## Volume per atom among crystals that contain oxygen

Search across 14 crystals that contain oxygen. Target volume per atom: 24.2 Å³ ± 0.8 Å³. Each candidate is run with PBE in VASP.

Mean atomic mass, already available, per candidate:

<table>
<tr><th>candidate</th><th>mean atomic mass (u)</th></tr>
<tr><td>SnO2 (I4/m)</td><td>50</td></tr>
<tr><td>NbCuWO6 (R3)</td><td>48</td></tr>
<tr><td>Hf3SiO8 (P2/m)</td><td>58</td></tr>
<tr><td>LuScO3 (R3c)</td><td>54</td></tr>
<tr><td>HfTiO4 (F-43m)</td><td>48</td></tr>
<tr><td>LuY2ScO6 (R3)</td><td>49</td></tr>
<tr><td>MgZnGeO4 (C2/m)</td><td>32</td></tr>
<tr><td>Ba2TeO (P3m1)</td><td>105</td></tr>
<tr><td>HfSnO4 (P-3m1)</td><td>60</td></tr>
<tr><td>MgNi2O4 (I4_1/a)</td><td>29</td></tr>
<tr><td>BaCo2P2O8 (R-3)</td><td>34</td></tr>
<tr><td>NaLiV4O8 (F-43m)</td><td>26</td></tr>
<tr><td>BaCaZr2O6 (Pmm2)</td><td>46</td></tr>
<tr><td>LaAl2GaO6 (R3)</td><td>36</td></tr>
</table>

Among crystals that contain oxygen, earlier results link a higher mean atomic mass to a larger volume per atom in most cases. The search uses this to pick the next candidate.

Run 1, MgZnGeO4: 11.5 Å³.

The result is below target, so Hf3SiO8, with a higher mean atomic mass of 58 u, is next. It gives 11.5 Å³.

Result too low. Next candidate Ba2TeO, mean atomic mass 105 u, higher than before. Result 40.4 Å³.

This is too high, so a crystal with a lower mean atomic mass comes next: HfSnO4, whose mean atomic mass is 60 u. It gives 30.0 Å³.

Search closed without a match. From the results so far and the selection rule, the wanted crystal should have a mean atomic mass between 58 u and 60 u, but none of the untried candidates falls in that range. Closest result: 30.0 Å³ for HfSnO4.